Goal: a mean nearest-neighbour distance of 2.0967 Å (within 0.0010 Å) for BaTiO3 (P4mm), to be reached by adjusting the strain along [110] under uniaxial stress. All runs used PBEsol in Quantum ESPRESSO 7.5. Settings available for the runs: -2.4, -1.2, 0, +1.2 and +2.4 %. Nothing in between could be run.

Run 1 was made at 0 % and gave 2.0864 Å. So far the result was too low. It is known that stretching a crystal usually moves its atoms apart. On that basis +2.4 % was chosen next. It gave 2.0996 Å. Target bracketed by 0 % and +2.4 %. Next run at +1.2 %, in between: 2.0927 Å. No setting met the target of 2.0967 Å. The neighbouring settings +1.2 % and +2.4 % bracketed it, but neither result was within the tolerance. The closest was +2.4 %, with 2.0996 Å. A straight line between the two results reached the target at about +1.9 %.